### Bulk modulus across crystals that contain sodium: progress toward a match

We have been working through 14 crystals that contain sodium to find one with a bulk modulus of 13.02 GPa, within 0.90 GPa, by calculating the bulk modulus of each candidate in turn with PET-OMAD-S in UPET 0.3.1.

As a starting point, the volume per atom of each candidate, obtained in earlier calculations, is given in the table below.

| candidate | volume per atom (Å³) |
|---|---|
| Rb2NaInF6 (Fm-3m) | 16.463 |
| NaGe3 (Cu3Au type) | 18.748 |
| Na4Ag4TeSe2S (I4mm) | 21.660 |
| NaLiN2O6 (R-3) | 10.867 |
| Na6CdI8 (Fm-3m) | 34.770 |
| Na3AsSe2S2 (P2_1) | 22.942 |
| Na2Cd3Se3S (R3m) | 26.835 |
| Cs2NaInF6 (Fm-3m) | 17.507 |
| Na2MgZnAs2 (P-4m2) | 21.194 |
| Na3PSe3 (P2_13) | 24.270 |
| NaSnAs (P6_3mc) | 26.836 |
| KNaAg4S3 (Cm) | 20.945 |
| K2NaInF6 (Fm-3m) | 15.887 |
| NaV2BiO7 (C2) | 15.047 |

Within crystals that contain sodium, earlier results show the volume per atom and the bulk modulus moving in opposite directions for the most part, with a larger volume per atom mostly meaning a lower bulk modulus, and this informed the order of the search. The search opened with Cs2NaInF6, which gave 37.12 GPa. The result was too high. We therefore chose a candidate with a larger volume per atom, Na6CdI8 with 34.770 Å³, and obtained 12.49 GPa. With this result the sought crystal had been found, and no further candidates were examined.